This page records a search among 10 films with (001) faces that contain oxygen for a band gap of 2.7 eV (tolerance 0.1 eV). Calculations were done one by one with PBEsol in Quantum ESPRESSO 7.5. I collected the mean nearest-neighbour distance of the candidates from earlier calculations in this table:

```
candidate      crystal structure                     film  mean nearest-neighbour distance (Å)
ZnO(001)               rock salt                    6.4 Å                                2.117
Cd4HgO5(001)                I4/m                    7.1 Å                                2.322
LaTiO3(001)                 Pnma                   11.0 Å                                2.043
SnSO(001)                  P2_13                   11.5 Å                                2.167
Na4IrO4(001)                I4/m                    7.0 Å                                2.077
Sr2CrO4(001)              I4/mmm                   12.6 Å                                2.087
Sr2Cd3O5(001)                  –  12 Å, Sr at the surface                                2.347
ZnSiO3(001)                 C2/m                   16.6 Å                                1.768
ZrTiO4(001)                 P2_1                   10.1 Å                                1.962
BeO(001)                P4_2/mnm                   10.8 Å                                1.588
```

I chose the next candidate using a trend from earlier results for films with (001) faces that contain oxygen: where the mean nearest-neighbour distance is larger, the band gap is mostly smaller. I started with Sr2CrO4(001), which gives 0.0 eV. That is too low, so next is a crystal with a smaller mean nearest-neighbour distance: ZnSiO3(001), with 1.768 Å. It gives 2.8 eV. This crystal fits the target within the tolerance, and I stopped the search after two runs.